### A search among crystals of space group Pm that contain sulfur for a given density

Which of 9 crystals of space group Pm that contain sulfur has a density of 4.60 g/cm³, within 0.04 g/cm³? To find out, we calculate the density for one candidate after another with PET-MAD-S 1.6 in UPET. Below, each candidate is shown with its mean atomic mass, known beforehand.

| candidate | mean atomic mass (u) |
|---|---|
| CuAg3Sb4S8 | 71 |
| Mg6TeSe3S2 | 48 |
| Hg8Te3Se3S2 | 143 |
| Zn4TeSe2S | 72 |
| Zn8Cd2TeSeS8 | 61 |
| ZnCd3Te2S2 | 90 |
| TaVS5 | 56 |
| AlAgS2 | 50 |
| ZnCd3Se2S2 | 78 |

Among crystals of space group Pm that contain sulfur, a higher mean atomic mass has mostly gone together with a higher density in earlier results. We use this to choose the next candidate.

A first calculation for Hg8Te3Se3S2 gives a density of 7.69 g/cm³.

The target lies below this value. The next crystal should have a lower mean atomic mass, and CuAg3Sb4S8, at 71 u, is chosen. Its result is 5.07 g/cm³.

Fitting a straight line through the two most recent results gives a mean atomic mass of about 58 u, and the nearest remaining candidate, TaVS5 at 56 u, yields 4.45 g/cm³.

The linear estimate from the last two results is a mean atomic mass of about 60 u, so we take Zn8Cd2TeSeS8, whose mean atomic mass of 61 u is nearest among those left. It gives 4.60 g/cm³.

Since the result agrees with the target value, 4.60 g/cm³, within the tolerance, this is the crystal we wanted.